At which strain along [1-100] under uniaxial stress does Ga2TeSe (P-3m1) have a volume per atom of 27.183 Å³? A deviation of up to 0.020 Å³ is accepted. The search uses PBE+D3(BJ) calculations run in VASP. Only the settings -1.5, -0.75, 0, +0.75 and +1.5 % are available for runs.

A first run at -1.5 % gives 26.968 Å³. The last result was too low. It follows from physics that stretching a crystal usually gives it more volume. The search accordingly proceeds to -0.75 %. The run gives 27.075 Å³. A linear estimate from the last two runs gives about +0.01 %. The closest setting available is 0 %. The run there gives 27.187 Å³. This lies within the tolerance. The search ends after three runs.

Below, the runs are listed in the order in which they were carried out.

```
strain (%)  volume per atom (Å³)
-1.5                      26.968
-0.75                     27.075
0                         27.187
```